Search over share of S replaced by Se for a target band gap in Sc4S3O3 (R32)

The aim here is to find the share of S replaced by Se at which the band gap of Sc4S3O3 (R32) reaches 1.41 eV within 0.04 eV, using PBE calculations in SIESTA. Runs are available at 0, 33.3, 66.7 and 100 % and at no other settings, which means the setting in question can only be one of these.

Starting at 33.3 %, the calculation gives 1.09 eV.

The result falls short of the target, and a second point is needed to tell which way to move. At 66.7 %, the value is 0.83 eV.

The change took the value further from the target, so the next setting, 0 %, lies on the other side. It gives 1.39 eV.

That is close enough to 1.41 eV to fall within the tolerance, and no further runs were needed.